### Searching among crystals that contain scandium for a target mean nearest-neighbour distance

The question is which of 12 crystals that contain scandium reaches a mean nearest-neighbour distance of 2.4343 Å, to within 0.0300 Å. Each candidate is calculated in turn using LDA in VASP 6.6.1. The candidates and their known mean atomic masses are listed in the table.

| candidate | structure | mean atomic mass (u) |
|---|---|---|
| ScIrSb | P-62m | 120 |
| Sc2CdS4 | I-4 | 47 |
| La2ScTiO6 | P4/mmm | 47 |
| YSc3Pt4Bi4 | P-43m | 153 |
| Sc2CdS4 | spinel | 47 |
| ScGa2PO7 | Cm | 30 |
| ScPtSb | half-Heusler | 121 |
| YSc6GaN8 | Pm | 34 |
| RbScCuN2 | P-4m2 | 44 |
| Li2ScTa | Pmm2 | 60 |
| YSc2Al2N5 | I4mm | 30 |
| ScAl3N4 | P3m1 | 23 |

For crystals that contain scandium, earlier results show that a higher mean atomic mass mostly goes with a larger mean nearest-neighbour distance, and the choice of candidates followed this trend.

1. Starting with YSc6GaN8, the calculated mean nearest-neighbour distance is 2.1703 Å.
2. This is too low, so a crystal with a higher mean atomic mass is next: Li2ScTa, whose mean atomic mass is 60 u. It gives 2.7047 Å.
3. The result is above the target, so we choose a crystal with a lower mean atomic mass, namely RbScCuN2 (44 u). It gives 2.2366 Å.
4. Since the value is too low, the next candidate is Sc2CdS4 (I-4), with a higher mean atomic mass of 47 u. Its result is 2.4265 Å.

This crystal meets the target within the tolerance, which ended the search after four runs.